To find the thickness of a film with (11-20) faces at which AlCu (WC type) has a mean nearest-neighbour distance of 2.446 Å (within 0.002 Å), I ran a series of PBEsol calculations with VASP. We can run the calculation at 4.1, 5.5, 6.9 and 8.3 Å and at no other setting.

At 5.5 Å, the first result is 2.463 Å. That is higher than wanted. To find out in which direction to move, a second run was done at 4.1 Å, with the result 2.445 Å. This is close enough to the target of 2.446 Å, and the search ends after two runs.